**Finding a suitable ionisation energy among films with (110) faces**

Which of 13 films with (110) faces has an ionisation energy of 6.3 eV, within 0.1 eV? The ionisation energy was calculated for one candidate at a time with PBE in VASP 6.6.1. The following table lists the band gap of each candidate, taken from earlier calculations.

| candidate | crystal structure | film | band gap (eV) |
|---|---|---|---|
| AgPS3(110) | C2/m | 5.7 Å | 1.6 |
| Mg2Pb(110) | antifluorite | 4.9 Å | 0.3 |
| GePb(110) | zinc blende | 4.6 Å | 0.3 |
| HfSnS4(110) | Imma | 7.8 Å | 0.8 |
| Zr2Sn3O10(110) | – | 7 Å, Zr at the surface | 1.9 |
| PbTe(110) | rock salt | 11.6 Å | 0.4 |
| Si(110) | diamond | 11.6 Å, H-capped | 1.0 |
| In2AsP(110) | I-42d | 4.3 Å | 1.7 |
| Ba2YNbO6(110) | Fm-3m | 12.0 Å | 2.5 |
| Ca3BN3(110) | P4/mmm | 10.1 Å | 0.8 |
| CsKSnCl6(110) | F-43m | 11.1 Å | 2.7 |
| Y2Si2O7(110) | C2/m | 10.8 Å | 4.2 |
| Na2S(110) | antifluorite | 9.3 Å | 2.3 |

Among films with (110) faces, a larger band gap has in earlier results mostly gone together with a higher ionisation energy, and the search makes use of this.

For PbTe(110), the first candidate, the calculated ionisation energy is 4.6 eV. The next candidate is Zr2Sn3O10(110), selected for its larger band gap of 1.9 eV, since the previous value was too low. Its result is 5.9 eV. As the result falls short of the target, the search moves to a larger band gap. The next candidate, Na2S(110) (2.3 eV), yields 4.6 eV. Contrary to the rule of thumb, the result for Na2S(110) moved away from the target, so the band gap is evidently not the only factor. The search continues. As the result falls short of the target, the search moves to a larger band gap. The next candidate, Y2Si2O7(110) (4.2 eV), yields 6.3 eV. This is the crystal that was looked for, and the search concludes after four runs.